# Locating the strain along [111] under uniaxial stress at which InP (zinc blende) reaches the wanted uniaxial stress

This search fixes the strain along [111] under uniaxial stress for which InP (zinc blende) reaches a uniaxial stress of -2.6 GPa, give or take 0.2 GPa. Calculations: LAK, VASP. We can run the calculations only at -2, -1, +1 and +2 %.

Starting point +1 %. Result: 1.1 GPa. The value so far is too high. Since more stretching needs more tensile stress, the next run moves to -2 %, which gives -2.5 GPa. This meets the target of -2.6 GPa, so no further runs are needed.